This search looks for the biaxial strain in the (0001) plane at which the density of C (R-3m) comes to 2.427 g/cm³, within 0.010 g/cm³. Each run uses GFN1-xTB in tblite. Only the values -2.4, -1.2, 0, +1.2 and +2.4 % can be sampled in the calculations.

At +1.2 %, the first run gives 2.264 g/cm³. The value is too low at this point. We moved to 0 %, since stretching a crystal usually lowers its density. The new value is 2.318 g/cm³. From a straight line through the last two points, the target lies at about −2.4 %. The run at −2.4 % gives 2.424 g/cm³. This meets the target of 2.427 g/cm³ within the tolerance. The search ends.